For ZrNi (Cmcm), which thickness of a film with (001) faces gives a density of states near the Fermi level of 0.947 states/eV per atom, to within 0.010 states/eV per atom? Calculations with PBE, run in CP2K, will tell us. Calculations can only be run at the following settings: 4, 6, 8 and 10 Å.

At 6 Å, the first calculation gives 1.089 states/eV per atom.

The value is too high. A second run, at 10 Å, is needed to see which direction helps, and it gives 0.886 states/eV per atom.

The target lies between the results at 6 Å and 10 Å, so the next run is at 8 Å, between the two. It gives 0.952 states/eV per atom.

As this falls within the tolerance, we stop the search, having made three runs in total.